Searching bismuth-doped crystals for a chosen maximum gap near the Fermi level

Here we look for a crystal with a maximum gap near the Fermi level of 1.398 eV, within 0.080 eV, among 12 bismuth-doped crystals. One candidate at a time is calculated with r2SCAN+D3(BJ)-ATM using the unnamed code.

Here is the distance to the site's neighbours of every candidate, taken from earlier calculations:

\begin{tabular}{lrrr}
\hline
candidate & crystal structure & defect & mean distance to neighbours (Å) \\
\hline
ZrSiO4 & I4\_1/amd & Bi-doped, cell of 48 atoms & 2.028 \\
SiC & P6\_3mc & Bi-doped, cell of 48 atoms & 2.136 \\
GeSnO4 & Cmmm & Bi-doped, cell of 24 atoms & 2.165 \\
Sn2O3 & – & Bi-doped, sheet, cell of 30 atoms & 2.350 \\
InAg2BSe4 & I-4 & Bi-doped, cell of 32 atoms & 2.369 \\
Ca3SiO & Imma & Bi-doped, cell of 40 atoms & 3.399 \\
Ge2SnO6 & C2 & Bi-doped, cell of 36 atoms & 2.108 \\
HgO & Pnma & Bi-doped, cell of 32 atoms & 2.273 \\
Mg2ZnCd2HgTe6 & C2 & Bi-doped, cell of 36 atoms & 3.039 \\
Ga4GeSb2Se & I-42m & Bi-doped, cell of 40 atoms & 2.675 \\
ScVO4 & I4\_1/a & Bi-doped, cell of 24 atoms & 1.997 \\
ZrGeO4 & P4/nbm & Bi-doped, cell of 24 atoms & 2.090 \\
\hline
\end{tabular}

What do earlier results for bismuth-doped crystals tell us? Mostly, a larger distance to the site's neighbours goes together with a smaller maximum gap near the Fermi level, and we will let this guide the choice.

As a first try, Bi-doped HgO gives 0.642 eV. That falls short, so the next candidate is Bi-doped ScVO4, with a smaller distance to the site's neighbours of 1.997 Å. Its result is 2.310 eV. From the last two results, a linear estimate points to a distance to the site's neighbours of roughly 2.148 Å. We try Bi-doped SiC, whose distance to the site's neighbours of 2.136 Å is nearest, and obtain 2.239 eV. That is too high, so next is a crystal with a larger distance to the site's neighbours: Bi-doped GeSnO4, at 2.165 Å. It gives 0.816 eV. After four runs, it is time to take stock. The rule behind the search, together with the results we have, places the wanted distance to the site's neighbours between 2.136 Å and 2.165 Å. No candidate that is still untried lies in that range. Of everything computed, Bi-doped GeSnO4 came nearest, at 0.816 eV.